The question addressed here is at which biaxial strain in the (001) plane the strain normal to the plane of Si7Ge5 (Cm) comes to 0.43 %, allowing a deviation of 0.09 %. Calculations with MACE-MPA-0, run in MACE, are used to answer it. Runs can be carried out at -1, -0.5, +0.5 and +1 % and at no other settings.

At -1 %, the starting point, the calculation yields 0.91 %. The value so far was too high, and since a crystal that is stretched in a plane usually gets thinner across it, the search moved to -0.5 %, which gave 0.45 %. As this lies within the tolerance of the target, the search ended at this point.